Calculations with PBEsol in VASP 6.6.1 were used to find the strain along [001] under uniaxial stress that brings the uniaxial stress of Nb3Sb (Pm-3n) to 2.707 GPa within 0.600 GPa. Within this data set, the setting takes the values -2, -1, +1 and +2 % only.

The initial calculation at −1 % yields −3.060 GPa. The value obtained so far is too low, and more stretching needs more tensile stress. The search therefore moved to +2 %, where the result is 5.426 GPa. From a straight line through the previous two runs, the target is expected at about +1.0 %. The next run was therefore made at +1 % and gives 2.821 GPa. The deviation from the target of 2.707 GPa is within the tolerance, and the search ends after three runs.

All runs are summarized in the table below, in the sequence in which they were carried out.

<table>
<tr><th>strain (%)</th><th>uniaxial stress (GPa)</th></tr>
<tr><td>−1</td><td>−3.060</td></tr>
<tr><td>2</td><td>5.426</td></tr>
<tr><td>1</td><td>2.821</td></tr>
</table>